A crystal with the wanted elastic constant C44 among crystals that contain gallium

The question was which of these 12 crystals that contain gallium has an elastic constant C44 of 43.9 GPa, give or take 2.0 GPa. I ran the candidates one by one with PBEsol in VASP. From earlier calculations, the candidates have the following mean nearest-neighbour distances.

| candidate | structure | mean nearest-neighbour distance (Å) |
|---|---|---|
| GaBiTeO6 | P312 | 1.998 |
| TaGaC2 | P6_3mc | 2.026 |
| AlGa3SbP3 | R3m | 2.413 |
| AlGa3Se6 | R3 | 2.522 |
| Ga4SbAs3 | P6_3mc | 2.478 |
| GaP | wurtzite | 2.351 |
| ScAl2Ga3N6 | P-4m2 | 1.939 |
| GaAl3N4 | P-43m | 1.902 |
| AlGa2InAs4 | I-42m | 2.478 |
| Ga2AsP | I-42d | 2.381 |
| Sc3GaN4 | P-43m | 2.031 |
| GaAuTe2 | I-42d | 2.664 |

I chose by mean nearest-neighbour distance. In earlier results for crystals that contain gallium, crystals with a larger mean nearest-neighbour distance mostly have a lower elastic constant C44.

1. ScAl2Ga3N6 came first, with a result of 85.0 GPa.
2. The result was above the target. So I went to a larger mean nearest-neighbour distance and chose GaP (2.351 Å). That gave 42.6 GPa.

This one fits, so I stopped here.